Share of Rb replaced by Cs needed to reach a target lattice parameter a in RbBr (rock salt)

The task is to find the share of Rb replaced by Cs at which RbBr (rock salt) has a lattice parameter a of 7.04 Å, to within 0.02 Å. The calculations use PBEsol in VASP. Keep in mind that runs exist only for 0, 25, 50, 75 and 100 %, so the answer must be one of these settings.

The first run, at 100 %, gives 7.20 Å. The search began at one boundary of the settings, where the value proved too high. Moving to the only side left, it tries 75 % and finds 7.13 Å. Drawing a straight line through the last two points gives about 43 % for the target. The nearest setting we can use is 50 %. It gives 7.05 Å. The value is within the tolerance, which completes the search after three runs.